### Which of the crystals that contain selenium meets a target effective hole mass

Calculations with MS2 in VASP 6.6.1 search 12 crystals that contain selenium for an effective hole mass of 0.613 mₑ, within 0.030 mₑ, one candidate at a time. A prior relaxation with PBE+D3(BJ) supplies the crystal structures for these calculations.

The table below collects the band gap of every candidate, taken from earlier calculations.

```json
[
  {"candidate": "BiSbTeSe2 (R3m)", "band gap (eV)": 0.436},
  {"candidate": "ScBiTe2Se (R3m)", "band gap (eV)": 0.424},
  {"candidate": "ScSbTeSe2 (R3m)", "band gap (eV)": 1.072},
  {"candidate": "Mo2Se3S (P-6m2)", "band gap (eV)": 0.486},
  {"candidate": "As2Te2Se (R-3m)", "band gap (eV)": 0.301},
  {"candidate": "GeSn2Se6 (R-3)", "band gap (eV)": 0.398},
  {"candidate": "SbAsTeSe2 (R3m)", "band gap (eV)": 0.361},
  {"candidate": "GaInSe2 (R3m)", "band gap (eV)": 0.692},
  {"candidate": "Hf3SeS5 (P31m)", "band gap (eV)": 0.914},
  {"candidate": "W2TeSe3 (P3m1)", "band gap (eV)": 0.831},
  {"candidate": "Hf3Se5S (P31m)", "band gap (eV)": 0.495},
  {"candidate": "W2MoSeS5 (Cm)", "band gap (eV)": 0.976}
]
```

The choice follows a trend from earlier results for crystals that contain selenium: those with a larger band gap mostly have a larger effective hole mass.

1. For the first candidate, ScSbTeSe2, the calculation gives 0.689 mₑ.
2. To bring the result down, the next candidate is W2MoSeS5, whose band gap of 0.976 eV is smaller. It gives 0.680 mₑ.
3. Since the value is too high, the search moves to Hf3SeS5, whose band gap is smaller at 0.914 eV. Its result is 0.598 mₑ.

This meets the target of 0.613 mₑ, so this crystal is the one sought.